## The strain along [001] under uniaxial stress at which AlIn2N3 (I-4m2) attains a given band gap

Calculations with PBEsol in VASP serve to find the strain along [001] under uniaxial stress at which the band gap of AlIn2N3 (I-4m2) equals 0.42 eV within 0.01 eV. Runs could be performed at 0, +1.2, +2.4 and +3.6 % and at no other settings.

Starting at 0 %, the result is 0.48 eV. The first run, at the extreme end of the available settings, gives a value above the target, so only the settings on one side remain. The next is +1.2 %, which gives 0.45 eV. A straight line through the last two runs reaches the target at about +2.4 %. The nearest available setting, +2.4 %, gives 0.42 eV. The search thus ends after three runs, the target of 0.42 eV being met within the tolerance.